I want to know at which strain along [001] under uniaxial stress the density of Re2N3F3 (C2) reaches 7.64 g/cm³, within 0.01 g/cm³. I answer this with PET-MAD-S 1.6 calculations in UPET 0.3.1. The available runs cover -0.75, 0, +0.75 and +1.5 % and nothing in between.

The run at 0 % comes out at 7.72 g/cm³. With the value too high, I used what is known from physics: stretching a crystal usually lowers its density. That pointed me to +0.75 %, and the run gave 7.68 g/cm³.

From a straight line through the last two runs I expect the target near +1.50 %, so I go to +1.5 %, the closest available. The result is 7.64 g/cm³. This lies close enough to the target of 7.64 g/cm³, and I stopped after three runs.